The question is at which share of Ga replaced by Sc the effective hole mass of ZnGa2O4 (spinel) comes to 1.302 mₑ to within 0.010 mₑ. It is answered by calculations with r2SCAN+D3(BJ) in the unnamed plane-wave code. Calculations can be carried out at the following settings only: 25, 50, 75 and 100 %.

The first run is made at 100 % and gives 1.003 mₑ.

Since the result at the extreme setting was already too low, the search continues on the one remaining side with 75 %, which gives 1.261 mₑ.

The change was in the right sense but too small. A run further along, at 25 %, yields 1.484 mₑ.

The target is bracketed by the runs at 25 % and 75 %. A run at 50 %, inside that range, gives 1.330 mₑ.

At this point the search stops without success. The results for the adjacent settings 50 % and 75 % lie on either side of the target of 1.302 mₑ, but neither is within the tolerance. Setting 50 % is the closer, with 1.330 mₑ. Drawing a straight line between the two results gives about 60 % for the target.

All calculations performed are summarised in the following table, in chronological order.

```
share replaced (%)  hole mass (mₑ)
100                          1.003
75                           1.261
25                           1.484
50                           1.330
```